## Finding the biaxial strain in the (0001) plane that gives GaIn3Se3S (P3m1) a chosen band gap

Here we search for the biaxial strain in the (0001) plane that brings the band gap of GaIn3Se3S (P3m1) to 0.56 eV, to within 0.03 eV. Each trial is a calculation with r2SCAN+D3(BJ) in VASP. The geometry of each crystal was taken from a previous relaxation, which used PBE+D3(BJ) as its method. Only -1.5, -0.75, 0, +0.75 and +1.5 % are available as settings for the runs, and any answer must be chosen from among them.

Our first calculation, at 0 %, yields 0.87 eV.

This is too high, but from a single run we cannot yet tell which way to go, so we make a second run at -0.75 %. It gives 1.02 eV.

The last two runs define a straight line that crosses the target at around +1.55 %. At +1.5 %, the closest setting to that, the result is 0.58 eV.

This is close enough to 0.56 eV to count as a match, so no further runs are needed. In total we made three runs.